The aim is to find the strain along [11-20] under uniaxial stress at which the volume per atom of GaS (R-3m) reaches 21.11 Å³, within 0.02 Å³. This is determined by calculations with LDA in GPAW. Runs are restricted to the settings -1.2, 0, +1.2 and +2.4 %.

The initial run is made at 0 % and gives 20.88 Å³. At this stage the result was too low. It is known that stretching a crystal usually gives it more volume. Accordingly, the search moved to +1.2 %, where the calculated value was 20.99 Å³. Drawing a straight line through the two latest results gives about +2.5 % for the target. The run is made at +2.4 %, the nearest available setting, and yields 21.11 Å³. This satisfies the tolerance. In total the search comprised three runs.